A search over biaxial strain in the (111) plane for a chosen volume per atom of CeO2 (fluorite)

The aim was to find the biaxial strain in the (111) plane at which the volume per atom of CeO2 (fluorite) reached 13.037 Å³, within 0.020 Å³. This was done with PBEsol calculations in CP2K 2026.2. The calculations were restricted to the settings -2, -1, 0, +1 and +2 %, and no other values were accessible.

The first run, at 0 %, gave 13.250 Å³. At this stage the result was too high. It is known that stretching a crystal usually gives it more volume, so the search moved to -1 %. There the value was 13.137 Å³. A linear estimate from the last two runs put the target at about -1.9 %, so the next run was made at the nearest available setting, -2 %. It gave 13.025 Å³. The search was therefore finished, having reached 13.037 Å³ within the tolerance.